The search concerns P (bcc): which volume per atom gives a pressure of -6.9 GPa, within 1.0 GPa? It is carried out with r2SCAN in the unnamed plane-wave code. The available settings are limited to 12.623, 13.197, 13.771, 13.906, 14.345, 14.919, 15.493, 16.066 and 30.269 Å³.

At 14.919 Å³, the first result is -3.6 GPa.

So far the result is too high. It is known that a smaller volume means a higher pressure. The next setting was therefore 16.066 Å³, which gave -8.8 GPa.

The last two runs, joined by a straight line, point to about 15.65 Å³. At 15.493 Å³, the nearest available, -6.4 GPa is obtained.

The target of -6.9 GPa is met within the tolerance. The search is complete after three runs.